The aim here is to find, among 11 crystals that contain aluminium, one with a band gap of 3.562 eV to within 0.100 eV. Each candidate gets its own RPBE calculation in VASP, one after the other.

The table gives the known mean atomic mass of each candidate.

<table>
<tr><th>candidate</th><th>mean atomic mass (u)</th></tr>
<tr><td>Al2SbAs (R3m)</td><td>63</td></tr>
<tr><td>ScAl3N4 (Pm-3m)</td><td>23</td></tr>
<tr><td>TiAlW (P-6m2)</td><td>86</td></tr>
<tr><td>Al6CuIr (P-6m2)</td><td>52</td></tr>
<tr><td>Al2O3 (R-3)</td><td>20</td></tr>
<tr><td>Al2GaInSb4 (P-4m2)</td><td>91</td></tr>
<tr><td>AlBAsN (R3m)</td><td>32</td></tr>
<tr><td>Sc3AlN4 (Pm-3m)</td><td>27</td></tr>
<tr><td>Al5InAs6 (P31m)</td><td>58</td></tr>
<tr><td>AlPd (CsCl type)</td><td>67</td></tr>
<tr><td>ZrHfAlN3 (P3m1)</td><td>56</td></tr>
</table>

We lean on earlier results for crystals that contain aluminium, in which a higher mean atomic mass mostly goes together with a smaller band gap. We began with AlBAsN, whose band gap comes out at 0.423 eV. Too low. Going to a lower mean atomic mass, we tried Al2O3 (20 u) and got 5.554 eV. Too high. Going to a higher mean atomic mass, we tried Sc3AlN4 (27 u) and got 0.505 eV. The straight line through the last two results reaches the target at a mean atomic mass of about 23 u, so ScAl3N4, with 23 u, is next. It comes out at 2.167 eV. Here is where things stand: no remaining candidate has a mean atomic mass between 20 u and 23 u, which is the window the results and the search rule point to. The nearest value we found was 2.167 eV, for ScAl3N4. That closes the search.